Crystals that contain antimony screened by Young's modulus

Target: a Young's modulus of 178.1 GPa within 5.0 GPa. Candidates: 12 crystals that contain antimony. Calculations: PET-OMat-S, UPET 0.3.1, one at a time.

The mean nearest-neighbour distance of each candidate is known from earlier calculations:

\begin{tabular}{lrr}
\hline
candidate & structure & mean nearest-neighbour distance (Å) \\
\hline
Al4BiSb3 & Cm & 2.71 \\
Al5Sb2As2P & R3m & 2.51 \\
GaInSb2 & C222 & 2.95 \\
Ga5Sb2P3 & R3m & 2.44 \\
AlGaSbAs & Pm & 2.54 \\
Ga2Pd3Sb2 & C2/m & 2.57 \\
Li2TaSbO6 & P4/m & 2.06 \\
BiSb3Te3Se3 & Cm & 2.91 \\
Ga3InSb4 & P3m1 & 2.72 \\
AlGaIn4Sb4As2 & Cm & 2.65 \\
Al2GaIn2Sb5 & Imm2 & 2.73 \\
AlIn7Sb2P6 & Pm & 2.56 \\
\hline
\end{tabular}

Earlier results for crystals that contain antimony show that those with a larger mean nearest-neighbour distance mostly have a lower Young's modulus. This guides the choice among the candidates.

Run 1, AlGaIn4Sb4As2: 58.2 GPa.

Since the last result is too low, the next candidate has a smaller mean nearest-neighbour distance: Li2TaSbO6, at 2.06 Å, giving 241.7 GPa.

Too high, so a crystal with a larger mean nearest-neighbour distance is next: Ga5Sb2P3, with mean nearest-neighbour distance 2.44 Å. It gives 84.2 GPa.

After three runs, the search ends without a match. The results and the search rule place the required mean nearest-neighbour distance between 2.06 Å and 2.44 Å, and none of the untried candidates falls in that range. The nearest value obtained is Li2TaSbO6's, 241.7 GPa.